Among 10 crystals that contain indium, we look for a band gap of 0.9 eV within 0.1 eV, calculating one candidate after another with G0W0@PBE in VASP. All crystals entered the calculations in structures previously relaxed with PBEsol.

We start from the mean atomic mass of each candidate, already available and shown below.

\begin{tabular}{lr}
\hline
candidate & mean atomic mass (u) \\
\hline
YInN2 (P-4m2) & 58 \\
Al3In2BN6 (P1) & 34 \\
InGaZnO4 (R3m) & 45 \\
GaInN2 (R-3m) & 53 \\
Al2GaInSb4 (Pmm2) & 91 \\
AlIn3N4 (Pm) & 53 \\
In2Te5 (I4/m) & 124 \\
Al5InN6 (P3m1) & 28 \\
YGa2InN4 (P-42m) & 50 \\
In2Ge2O7 (C2/m) & 44 \\
\hline
\end{tabular}

Among crystals that contain indium, a higher mean atomic mass has mostly gone with a smaller band gap in earlier results, and the search uses this as a guide.

First, YInN2: the result is 1.3 eV. Too high. The next choice is Al2GaInSb4, whose mean atomic mass of 91 u is higher, and its result is 0.9 eV. That meets the target of 0.9 eV within the tolerance. The search ends here, after two runs.